The target is a volume per atom of 15.8 Å³ for Si3SnO8 (C2), within 0.1 Å³. We calculate with PBEsol in GPAW to locate the biaxial strain in the (001) plane that gives it. Runs are available at 0, +1.5, +3 and +4.5 % and at no other setting.

We start at 0 % and obtain 15.4 Å³. With the value too low, the study turns to the side that the physics favours, because stretching a crystal usually gives it more volume. It runs +3 % and obtains 16.3 Å³.

From the last two runs, a linear estimate puts the target at about +1.3 %. The run at +1.5 %, the nearest available setting, returns 15.8 Å³. This falls inside the tolerance, and no further run is needed.